**Mean nearest-neighbour distance of crystals of three elements: search for a set value**

Task: among 12 crystals of three elements, find one with a mean nearest-neighbour distance of 2.5984 Å (tolerance 0.0300 Å). Method: PBE, in VASP, one candidate per run. Already available for all candidates is the mean atomic mass:

| candidate | mean atomic mass (u) |
|---|---|
| V2BC (P4/mmm) | 31 |
| Hg3BiAs (Cmme) | 177 |
| LiGaF4 (R-3m) | 25 |
| FeRe3Si4 (R3) | 91 |
| AlIn5P6 (Cm) | 66 |
| Mg2SeS (Pmc2_1) | 40 |
| Li2AgPb (F-43m) | 82 |
| GaCo4Bi (P-6m2) | 86 |
| VCo2Sn (Heusler) | 72 |
| Si3Ge2Sn (Cm) | 58 |
| TiMoN2 (P6_3/mmc) | 43 |
| Fe2PtRu (P4/mmm) | 102 |

Among crystals of three elements, a higher mean atomic mass has mostly gone with a larger mean nearest-neighbour distance in earlier results. The choice of candidate follows this trend.

The first candidate is V2BC. Its mean nearest-neighbour distance: 2.1013 Å. Too low, so a crystal with a higher mean atomic mass is next: Fe2PtRu, with mean atomic mass 102 u. It gives 2.5930 Å. The target is 2.5984 Å, and this crystal meets it. Total: two runs.